The question for TaO2F (P4_2/mmc) is at which pressure its change in volume per atom reaches -2.303 %, within 0.100 %. I am answering it with PBE calculations in SIESTA 5.4.2. For this question I am limited to the settings 1.5, 3, 4.5 and 6 GPa, and I cannot place runs between them.

I started at 3 GPa, which gives -1.581 %.

This is too high. One run does not tell me which direction to go, so I made a second run at 1.5 GPa, which gives -0.805 %.

A straight line through the last two runs reaches the target at about 4.4 GPa. The nearest available setting is 4.5 GPa, which gives -2.329 %.

This meets the target within the tolerance, so I concluded the search after three runs.